### Selection of a crystal with a chosen Debye temperature from crystals with the wurtzite structure

This search runs through 12 crystals with the wurtzite structure to find a Debye temperature of 292 K, allowing 40 K. Calculations with PET-OMAD-S in UPET are done for one crystal at a time.

The volume per atom of each candidate is known from earlier calculations and is listed below.

```
candidate,volume per atom (Å³)
AlN,10.47
SiC,10.36
CuBr,21.80
GaN,11.38
HgSe,28.82
BN,5.87
CuI,26.42
SiSn,26.88
MgSe,26.15
InP,25.42
AlAs,22.89
InN,15.53
```

The choice is guided by earlier results for crystals with the wurtzite structure. In these, a larger volume per atom mostly accompanies a lower Debye temperature. Starting with CuI, the result is 182 K. The value lies below the target. Next comes InP, which has a smaller volume per atom, namely 25.42 Å³, and gives 283 K. The target was 292 K. This crystal meets it within the tolerance, so the search stops here.